### Finding the pressure at which Ru2W3Mo (Amm2) reaches the wanted volume per atom

This report tracks a search for the pressure that brings the volume per atom of Ru2W3Mo (Amm2) to 14.698 Å³ within 0.030 Å³, using PBEsol in SIESTA. Only the settings 0, 4, 8 and 16 GPa are available for runs.

We start at 0 GPa and obtain 15.030 Å³.

The value so far is too high. Since pressure lowers the volume per atom, the next run used 4 GPa, which gave 14.848 Å³.

A straight line through the last two results meets the target at about 7.3 GPa, so we run at the nearest available setting, 8 GPa, and get 14.677 Å³.

The target, 14.698 Å³, is met within tolerance. Search complete.